Search for the strain along [0001] under uniaxial stress that brings the mean nearest-neighbour distance of Hg2TeSe (R3m) to 2.7548 Å, within 0.0009 Å, using PET-OMat-S calculations in UPET. Possible settings for the runs: -2, -1, 0, +1 and +2 % only.

The first calculation, at 0 %, comes out at 2.7573 Å. -2 % next, because the value is too high and stretching a crystal usually moves its atoms apart. Result: 2.7479 Å. Drawing a straight line through the last two points puts the target near -0.5 %. The closest setting on offer is -1 %. Result: 2.7526 Å. The target of 2.7548 Å lies between the results of the neighbouring settings -1 % and 0 %. Both fall outside tolerance, so the search stops here. -1 % is the nearer, at 2.7526 Å. A straight line between them meets the target at roughly -0.5 %.

Summary of the runs above, earliest first.

| strain (%) | mean nearest-neighbour distance (Å) |
|---|---|
| 0 | 2.7573 |
| -2 | 2.7479 |
| -1 | 2.7526 |